This memo covers a search through 10 crystals that contain aluminium for a band gap of 0.6 eV, with a tolerance of 0.1 eV. I run LDA calculations in CP2K on one candidate at a time. The geometries come from an earlier relaxation with rVV10. For each candidate I already have the mean atomic mass:

```
candidate,structure,mean atomic mass (u)
Al2Ge2Se5,P-3m1,66.01
Al2Ga4As3I3,Cm,78.19
Al4Ga2As3I3,Cm,71.07
AlB3Sb2N2,Pmm2,41.37
CrAlCl2O2,Pmm2,30.31
AlBN2,Amm2,16.45
AlB2N3,Amm2,15.10
AlB2As3,Amm2,45.56
AlB3P4,Amm2,22.91
Al2NCl,P3m1,25.86
```

Earlier results for crystals that contain aluminium show that those with a higher mean atomic mass mostly have a smaller band gap. This relation guides the choice among the candidates.

The first calculation, for Al4Ga2As3I3, gives a band gap of 0.0 eV. That is too low, so the next candidate should have a lower mean atomic mass. I chose Al2Ge2Se5, whose mean atomic mass is 66.01 u. It gives 0.0 eV. Since the result is below the target, I picked a crystal with a lower mean atomic mass: AlB2As3, at 45.56 u. It gives 0.7 eV. That is within tolerance of the target, so this is the crystal the search was for.